Using VASP with LDA, candidates among 9 crystals of space group Cmm2 are calculated one by one until one has a formation energy of −0.4789 eV/atom, within 0.1000 eV/atom. Each candidate already has a calculated mean nearest-neighbour distance. These are:

| candidate | mean nearest-neighbour distance (Å) |
|---|---|
| Hf2VIrO8 | 1.9261 |
| ScHf2NbO8 | 2.0009 |
| ZnCd3Te2Se2 | 2.5583 |
| TaNbWMo3 | 2.7138 |
| AlGa3P2N2 | 2.0545 |
| Hf2NbVO8 | 1.9824 |
| TaNb2WO8 | 1.9969 |
| VIrRu2O8 | 1.8992 |
| ZnIn2Se2S2 | 2.3926 |

Choice of candidate uses a trend from earlier results: among crystals of space group Cmm2, those with a larger mean nearest-neighbour distance mostly have a higher formation energy.

1. Beginning with ZnIn2Se2S2 gives −0.6315 eV/atom.
2. The result is below target. Next comes ZnCd3Te2Se2, whose mean nearest-neighbour distance is larger at 2.5583 Å, and it gives −0.4443 eV/atom.

Close enough to −0.4789 eV/atom, so this crystal is the answer. Stopped after two runs.